Screening crystals of two elements by mean nearest-neighbour distance

Of 10 crystals of two elements, one is sought whose mean nearest-neighbour distance is 3.013 Å, within 0.030 Å. Runs use PW91 in VASP 6.6.1, one candidate after another.

The candidates, with their known mean atomic mass:

```
candidate    structure  mean atomic mass (u)
TiAl              Pnma                  37.4
Bi5Sb3             R3m                 176.3
SiGe              Pmma                  50.4
ScNb2         P6_3/mmc                  76.9
GaSn2         fluorite                 102.4
ZnPt3       Cu3Au type                 162.7
HfC          rock salt                  95.3
NbN          rock salt                  53.5
HfW2       cubic Laves                 182.1
YSn3             Fm-3m                 111.3
```

Earlier results for crystals of two elements show that those with a higher mean atomic mass mostly have a larger mean nearest-neighbour distance. This guides the choice here, though the rule is drawn from crystals of two elements only.

1. First candidate: ScNb2. It gives 2.819 Å.
2. The result falls short. Choosing a higher mean atomic mass leads to YSn3 (111.3 u), which gives 3.315 Å.
3. Joining the last two points with a straight line gives a mean atomic mass near 90.4 u. HfC, with 95.3 u, is nearest among the rest and gives 2.326 Å.
4. Linear estimate from the last two results: a mean atomic mass of about 106.4 u. The closest remaining candidate is GaSn2, at 102.4 u. It gives 2.999 Å.

This crystal is the one sought. The search is complete after four runs.